We look for the share of S replaced by Sb that brings the maximum gap near the Fermi level of GeS (sheet) to 0.4 eV within 0.1 eV, calculating with r2SCAN in the unnamed plane-wave code. The possible settings for a run are limited to 0, 6.25, 12.5 and 25 %, so the answer has to be found among these values.

The first run, at 0 %, gives 2.1 eV. The value obtained at the extreme setting used first is too high. This leaves only the settings on one side to be examined, beginning with 12.5 %, for which the calculation gives 1.2 eV. A straight line through the last two runs reaches the target at about 23.6 %. The nearest available setting is 25 %, which gives 0.4 eV. This value satisfies the tolerance, so the protocol stops at this point.